A search over crystals that contain oxygen for a given density

Which of these 11 crystals that contain oxygen has a density of 5.1 g/cm³, within 0.2 g/cm³? To find out, I calculate the density for one candidate at a time with PBE in VASP.

The mean atomic mass of each candidate is already known and is listed below.

```
candidate  structure  mean atomic mass (u)
SrBe3O4        P-62c                    22
TiSiO4           I-4                    23
LaAgO2      P6_3/mmc                    70
MgZn2CdO4        R3m                    41
TaOsSb2O8        I-4                    62
CoO         P4_2/mmc                    37
Ga2Ge2O7        C2/c                    36
Sb2O3          P-3m1                    58
CuSO4         Pmn2_1                    27
Pt3RhO8         P2/m                    68
MnO2        I4_1/amd                    29
```

For crystals that contain oxygen, earlier results suggest that the mean atomic mass and the density mostly rise together: a higher mean atomic mass tends to mean a higher density. I chose the candidates with this in mind.

First came TaOsSb2O8. Its density came out at 7.9 g/cm³.

That is too high, so the next candidate has a lower mean atomic mass: MgZn2CdO4, with 41 u. It gave 5.1 g/cm³.

Since that is close enough to 5.1 g/cm³, this crystal is the one the search was meant to find, and the search ends after two runs.